**Screening crystals of space group I4/mmm by elastic constant C12**

The question is which of 12 crystals of space group I4/mmm has an elastic constant C12 of 113.1 GPa, within 5.0 GPa. The elastic constant C12 is calculated with MACE-MPA-0+D3(BJ) in MACE, one candidate at a time. Each candidate has a known formation energy from previous calculations. The table shows these values.

| candidate | formation energy (eV/atom) |
|---|---|
| Mg4ZnO5 | −2.6748 |
| Ba3Lu2O6 | −3.2629 |
| Li2PtH4 | −0.4950 |
| Li2PdH4 | −0.3830 |
| Sr4Sb2O | −1.6825 |
| Li2MgTa2O7 | −2.7283 |
| AlO | −2.5338 |
| Mg3Zn2Se5 | −0.9805 |
| La2Ag2Ge3O10 | −2.0982 |
| Na4BrCl3 | −1.9813 |
| Cs2RbI3 | −1.8016 |
| Li2NiH4 | −0.3260 |

Earlier results for crystals of space group I4/mmm show a trend. Those with a higher formation energy mostly have a lower elastic constant C12. This trend guides the choice of candidates.

Candidate one is Sr4Sb2O. Its calculated elastic constant C12 is 21.7 GPa. The value falls short of the target. The search moves to a lower formation energy. Ba3Lu2O6 has −3.2629 eV/atom and gives 110.0 GPa. This crystal meets the target. No further candidates were checked.